Finding the biaxial strain in the (001) plane that gives ScN (rock salt) the wanted maximum zone-centre phonon frequency without LO shift

For ScN (rock salt), I look for the biaxial strain in the (001) plane that brings the maximum zone-centre phonon frequency without LO shift to 304.6 cm⁻¹, with a tolerance of 2.0 cm⁻¹. Each run is a PBEsol calculation in VASP 6.6.1. I can only run the calculation at the following settings: 0, +0.8, +1.6 and +2.4 %.

I start with a run at +1.6 % and obtain 335.2 cm⁻¹. The value is too high. With only one run I cannot tell in which direction to move, so I try +0.8 % next and obtain 320.4 cm⁻¹. If I draw a straight line through the last two results, it meets the target near -0.05 %. I run the closest available setting, 0 %, and obtain 304.4 cm⁻¹. That meets the tolerance, and the search is complete.

Here, in the order in which I made them, are all the runs discussed so far.

| strain (%) | max. phonon at Γ, no LO shift (cm⁻¹) |
|---|---|
| 1.6 | 335.2 |
| 0.8 | 320.4 |
| 0 | 304.4 |